The goal is a Grüneisen parameter of 2.1, to within 0.1, among 12 crystals with the fcc structure. Candidates are calculated one after another with PET-OMAD-S in UPET.

Earlier calculations give the following bulk moduli for the candidates.

| candidate | bulk modulus (GPa) |
|---|---|
| Rh | 274.90 |
| Y | 36.62 |
| Au | 161.11 |
| Cu | 152.10 |
| Re | 367.62 |
| Fe | 300.32 |
| Pb | 38.90 |
| Al | 81.56 |
| Mn | 277.39 |
| Tc | 266.33 |
| Ca | 17.70 |
| Pt | 263.56 |

Guide for the choice: in earlier results for crystals with the fcc structure, the Grüneisen parameter was mostly larger where the bulk modulus was higher.

1. The calculation for Ca, the first candidate, yields 1.1.
2. Too low, so next comes a crystal with a higher bulk modulus: Cu, at 152.10 GPa. It gives 2.1.

It meets the target 2.1, and the search ends with this crystal.